In this exercise, the pressure is varied until the density of MnB2 (P6/mmm) lies within 0.020 g/cm³ of 6.011 g/cm³. The density is calculated with PET-OMat-S in UPET. For this exercise, the available settings are limited to 0, 5, 10, 15 and 20 GPa.

The first run, at 0 GPa, gives 5.616 g/cm³. So far the result is too low, and it is known that pressure raises the density. The search therefore continues with 5 GPa and obtains 5.773 g/cm³. That moved in the right direction, though not far enough. Going further, to 15 GPa, gives 6.019 g/cm³. With this, the result is within the tolerance and we stop after three runs.